Solution: choosing the thickness of a film with (001) faces that gives TiSi2 (Cmcm) its wanted density of states near the Fermi level

Problem: at which thickness of a film with (001) faces does the density of states near the Fermi level of TiSi2 (Cmcm) reach 0.75 states/eV per atom, within 0.02 states/eV per atom? Calculations with BLYP in SIESTA answer this. All structures come from an earlier relaxation with PBE, a different method. The setting must be one of 3.6, 5.4, 7.2 and 8.9 Å, as no other runs are possible.

At 7.2 Å, the first run gives 0.46 states/eV per atom. Too low so far. A second run at 8.9 Å, needed to see the direction, gives 0.37 states/eV per atom. The value moved away from the target. Going the other way, to 3.6 Å, gives 0.76 states/eV per atom. The search therefore ends here, after three runs, with a result close enough to 0.75 states/eV per atom.